The question is which strain along [110] under uniaxial stress brings the volume per atom of Sr3Ru2O7 (I4/mmm) to 12.774 Å³, within 0.010 Å³. It is answered with PBEsol in VASP. Values are available at -4.5, -3, -1.5 and 0 %. Other settings have no entries.

Run 1 is at 0 %. The result is 12.880 Å³. The last value was too high. It is known that stretching a crystal usually gives it more volume. The next run therefore uses −3 %, and the result is 12.712 Å³. A linear estimate from the last two runs gives about −1.9 %. We run at the nearest setting, −1.5 %, and get 12.778 Å³. The target is met within the tolerance. The search ends after three runs.